The minimum direct gap of WO3 (P6/mmm) as a function of biaxial strain in the (0001) plane

The aim is to find the biaxial strain in the (0001) plane that brings the minimum direct gap of WO3 (P6/mmm) to 1.26 eV, within 0.01 eV. Each run is a PBEsol calculation in GPAW. For reference, the available settings are 0, +0.5, +1 and +1.5 %, and no others.

At 0 %, the first calculation yields 1.33 eV.

A value above the target at the outermost setting leaves settings on one side only. The next, +0.5 %, yields 1.29 eV.

A linear estimate from the last two runs puts the target near +0.88 %. The closest setting that can be used is +1 %, and it gives 1.26 eV.

After three runs, the answer is +1 %, where the value is 1.26 eV, in agreement with the target of 1.26 eV.